We have 12 crystals of four elements and want one with a transverse speed of sound of 3.62 km/s, allowing 0.08 km/s. Calculations with PET-OMAD-S in UPET are made for one candidate at a time. Earlier calculations give the following values of volume per atom for the candidates.

```
candidate              volume per atom (Å³)
TiTa2NbSi4 (Pmm2)                     15.37
V2ZnCdO7 (C2)                         12.91
Al8In2Sb5P5 (Cm)                      25.24
Ti2NbMoN2 (Imm2)                      12.42
Na2LiInP2 (P-4m2)                     20.32
HfMoPC (P3m1)                         13.41
SiGePbN4 (I2_12_12_1)                 12.43
Li2HgSiSe4 (Aem2)                     23.89
AlGa7Sb2As6 (R3)                      22.10
ZnPb2Te2S (P-3m1)                     26.98
InCuAgPd (P3m1)                       16.16
ZrHf3CN3 (Amm2)                       11.69
```

For crystals of four elements, earlier results suggest that volume per atom and transverse speed of sound mostly move in opposite directions. A candidate with a larger volume per atom is therefore likely to have a lower transverse speed of sound, and we choose accordingly.

First we calculate HfMoPC and find 3.49 km/s. Too low, then, and so the next candidate should have a smaller volume per atom. We take Ti2NbMoN2 (12.42 Å³) and find 3.69 km/s. The search is finished, since this crystal comes close enough to 3.62 km/s. It took two runs.